GeSnSe2 (Pmc2_1): which strain along [100] under uniaxial stress gives a volume per atom of 25.251 Å³, to within 0.009 Å³? Calculations with rev-vdW-DF2 in VASP should answer this. We are restricted to -2, -1, 0, +1 and +2 %. Any other setting cannot be run.

Starting at 0 % gives 25.315 Å³.

-2 % next, because the value is too high and stretching a crystal usually gives it more volume. Result: 25.245 Å³.

This is close enough to 25.251 Å³, so the search ends here, after two runs.